This report covers a search among 10 sheets that contain bismuth for a band gap of 0.50 eV within 0.03 eV. Each candidate is calculated separately with rVV10 in the unnamed code.

The candidates and their mean nearest-neighbour distances, as obtained in earlier calculations, are listed here.

```
candidate	form	mean nearest-neighbour distance (Å)
GeBi2Te3Se	parallel, Se over Bi	3.0171
GeBi2Te2S2	single layer	2.8864
In2Bi2Sb2Te9	single layer	3.0338
BiSe2	single layer	2.6375
Al2Bi2As3Br3	single layer	2.5342
Bi3SbTe5Se	single layer	3.0346
BiBrO	2 layers	2.6517
SnBiSbTe4	turned 180°, Te over Bi	3.1348
Bi4Sb2Te8S	single layer	3.0732
In2Bi2As3Br3	single layer	2.7650
```

In earlier results for sheets that contain bismuth, mean nearest-neighbour distances and band gaps mostly moved in opposite directions: a larger mean nearest-neighbour distance, a smaller band gap. This trend guides the selection here. Starting with Bi4Sb2Te8S, the calculated band gap is 0.70 eV. Above target. The next candidate, SnBiSbTe4, has a larger mean nearest-neighbour distance of 3.1348 Å and returns 0.49 eV. The search ends here with this crystal. Total: two runs.